Runs with PBE in CP2K were used to locate the biaxial strain in the (0001) plane at which the density of ZrWC2 (P-6m2) equals 10.58 g/cm³ to within 0.04 g/cm³. Runs are restricted to the following settings: -2, -1, 0, +1 and +2 %.

A first calculation at +2 % returns 10.23 g/cm³.

So far the value is too low. The next setting follows from the fact that stretching a crystal usually lowers its density, which points to 0 %. Its result is 10.58 g/cm³.

That result is within the tolerance of the target, which ends the search.